We have 11 crystals of space group P4/mmm. We want one with an elastic constant C11 of 212.52 GPa, give or take 10.00 GPa. Each candidate is calculated separately with PET-MAD-S 1.6 in UPET 0.3.1. Earlier calculations give the mean nearest-neighbour distance of each candidate. The table below lists these values.

\begin{tabular}{lr}
\hline
candidate & mean nearest-neighbour distance (Å) \\
\hline
Lu6ZnGeC2 & 2.51 \\
RbNaF2 & 2.65 \\
Ti4Al5Ag & 2.82 \\
NbIrRu2 & 2.74 \\
Cs5ICl4 & 3.53 \\
BaSrLi2Br6 & 2.77 \\
LaYP2 & 2.94 \\
VZn2Al & 2.65 \\
SiPbB12 & 1.87 \\
HfNbC2 & 2.27 \\
NaLiBr2 & 2.87 \\
\hline
\end{tabular}

Here is a useful pattern from earlier results. Among crystals of space group P4/mmm, the elastic constant C11 is mostly lower when the mean nearest-neighbour distance is larger. This guides the search.

The search starts at HfNbC2. There the elastic constant C11 is 489.28 GPa. The target is lower than this. We move to a crystal with a larger mean nearest-neighbour distance. That is LaYP2, at 2.94 Å. The result is 143.17 GPa. A linear estimate from the last two results places the target near a mean nearest-neighbour distance of 2.81 Å. The closest remaining candidate is Ti4Al5Ag, at 2.82 Å, giving 202.75 GPa. This crystal is the one we wanted. The search ends after three runs.